This part of the data set records a search for the pressure that brings the lattice parameter a of Si7Sn3C2 (P3m1) to 3.97 Å, to within 0.01 Å, using calculations with PBE in CP2K 2026.2. Runs can be carried out at 0, 2, 4, 6 and 8 GPa and at no other settings.

The search begins at 2 GPa, where the result is 3.93 Å. The result up to here was too low. Given that pressure usually shortens the lattice parameters, the appropriate next setting was 0 GPa, and it gave 3.97 Å. This meets the target of 3.97 Å within the tolerance, and the search stopped after two runs in total.